Our task is to find the strain along [001] under uniaxial stress for which the volume per atom of GaInSbN (Pmc2_1) comes to 20.63 Å³, allowing a deviation of 0.02 Å³. The calculations are done with LDA in SIESTA. The available settings are -2, -1, 0, +1 and +2 %. Any answer therefore has to be one of these values.

The first run, at 0 %, gives 20.69 Å³.

The result so far is too high. Since stretching a crystal usually gives it more volume, the next setting should lie on the side that corrects this, so we ran −1 %, which gave 20.62 Å³.

This meets the target within the tolerance, and the search stops here. All together, two runs were made.

To reach 20.63 Å³ exactly, one would need about −0.86 %, as interpolation between the runs shows.